Ga5InAs3P3 (Cm): density as controlled by biaxial strain in the (001) plane

Using r2SCAN in GPAW, the biaxial strain in the (001) plane was adjusted from run to run to bring the density of Ga5InAs3P3 (Cm) to 4.93 g/cm³, within 0.01 g/cm³. The available settings are limited to -2.25, -1.5, -0.75 and 0 %.

Run 1 is at -1.5 % and gives 4.89 g/cm³. The current value is too low, and stretching a crystal usually lowers its density. The search therefore continued with -2.25 %, which produced 4.94 g/cm³. That lies close enough to 4.93 g/cm³, and the search stops after two runs. An interpolation between the calculated points places exactly 4.93 g/cm³ at about -2.100 %.